At which pressure does the elastic constant C12 of IrO2 (rutile) reach 311.17 GPa, within 3.00 GPa? Calculations with PET-OMAD-S in UPET answer this. The choice of setting is limited to 0, 3, 6, 9 and 12 GPa.

At 0 GPa, the first run gives 275.34 GPa.

Run one used an end setting and came out too low. That leaves settings on one side only. Next is 6 GPa, which gives 309.66 GPa.

That is close enough. The search took two runs.